Using UPET 0.3.1 with PET-OMAD-S, we vary the biaxial strain in the (0001) plane for Zn3HgTe2Se2 (P3m1) until its volume per atom comes to 26.08 Å³, within 0.08 Å³. We can run the calculation at -3, -1.5, 0 and +1.5 %, but not at any other setting.

The search begins at 0 %, which gives 26.66 Å³. Setting -1.5 % is tried next and gives 26.13 Å³. The choice follows from the last result being too high, since stretching a crystal usually gives it more volume. The result is close enough to 26.08 Å³, and no further runs are needed.